**Which of the films with (0001) faces has the wanted work function**

The question is which of 9 films with (0001) faces has a work function of 3.3 eV, within 0.1 eV. The work function is calculated with r2SCAN in the unnamed code, one candidate at a time.

Values of the mean nearest-neighbour distance from earlier calculations are available for all candidates and are shown below.

| candidate | crystal structure | film | mean nearest-neighbour distance (Å) |
|---|---|---|---|
| Hf5Sn6Pb4(0001) | – | 13 Å, Pb at the surface | 2.95 |
| Cu3Sn(0001) | P6_3/mmc | 8.5 Å | 2.60 |
| W4Mo(0001) | R-3m | 9.1 Å | 2.58 |
| Na3Bi(0001) | P6_3/mmc | 11.2 Å | 3.24 |
| Mg2PtSn(0001) | P6_3/mmc | 16.9 Å | 2.72 |
| Ba2Sr7(0001) | P-3m1 | 12.3 Å | 4.07 |
| Ni3S2(0001) | R32 | 9.5 Å | 2.21 |
| TaAlGe(0001) | – | 9 Å, Al at the surface | 2.64 |
| Ru3Mo(0001) | P6_3/mmc | 6.4 Å | 2.59 |

Among films with (0001) faces, a larger mean nearest-neighbour distance has generally gone together with a smaller work function in earlier results, which helps to decide which candidate to try. The calculation for Ru3Mo(0001), the first candidate, yields a work function of 4.8 eV. As the result is too high, the search moves to a larger mean nearest-neighbour distance and takes Na3Bi(0001) (3.24 Å), which comes out at 3.8 eV. To bring the result down, a crystal with a larger mean nearest-neighbour distance is needed, and Ba2Sr7(0001), with a mean nearest-neighbour distance of 4.07 Å, gives 2.5 eV. The search ends here without a match. Taken together, the results so far and the rule that guided the search place the mean nearest-neighbour distance of the wanted crystal between 3.24 Å and 4.07 Å, yet none of the untried candidates falls in that range. The closest value found was that of Na3Bi(0001), at 3.8 eV.